**Target work function: a search among films that contain titanium**

Search over 11 films that contain titanium. Target work function: 3.77 eV within 0.04 eV. Each candidate is a separate r2SCAN calculation in the unnamed code. The following table gives the mean nearest-neighbour distance of each candidate. All values come from earlier calculations.

```
candidate        crystal structure                     film  mean nearest-neighbour distance (Å)
TiMo(010)                     Cmmm                   21.0 Å                               2.6619
TiPtSi(010)                   Pnma                    3.8 Å                               2.4966
TiAl4(11-20)                  R-3m                    5.9 Å                               2.7253
TiTaC(11-20)                  P3m1                   10.7 Å                               2.0968
TiAl(010)                     C2/m                    7.3 Å                               2.6852
TiWPC(11-20)                   R3m                    4.7 Å                               2.1885
Ti3Ta2Si10(001)                  –  11 Å, Ta at the surface                               2.5448
TiC(001)                 rock salt                    4.3 Å                               2.0798
Ti2AlO5(001)                  Cmcm                   14.5 Å                               1.8574
HfTiMo2Si4(100)               C2/m                   18.8 Å                               2.4959
TiTaAlC(11-20)              P6_3mc                    7.7 Å                               2.2478
```

Earlier results for films that contain titanium show a trend. Those with a larger mean nearest-neighbour distance mostly have a larger work function. This guides the choice of the next candidate. First: TiWPC(11-20). Result: 4.41 eV. The value is too high, so the search moves to a smaller mean nearest-neighbour distance. Ti2AlO5(001) has 1.8574 Å, and its result is 3.17 eV. Linear estimate from the last two results: mean nearest-neighbour distance of about 2.0176 Å. Nearest remaining candidate: TiC(001), 2.0798 Å. Result: 3.75 eV. With 3.75 eV, TiC(001) meets the target. Three runs were needed.